## Value of the biaxial strain in the (10-10) plane for a chosen maximum zone-centre phonon frequency without LO shift in HfSiO4 (P-6m2)

The task is to find the biaxial strain in the (10-10) plane at which HfSiO4 (P-6m2) has a maximum zone-centre phonon frequency without LO shift of 1228 cm⁻¹, within 4 cm⁻¹, using r2SCAN in the unnamed plane-wave code. Calculations are available only at the following settings: -2, -1, 0, +1 and +2 %.

A first run is made at 0 %. It gives 1197 cm⁻¹. Since the value is too low and its trend unknown, a second run is made at -1 %. It yields 1214 cm⁻¹.

Drawing a straight line through the last two results puts the target near -1.8 %. At -2 %, the nearest setting, the value is 1229 cm⁻¹. The result meets the target of 1228 cm⁻¹ within the tolerance, so no further run is needed. The search took three runs.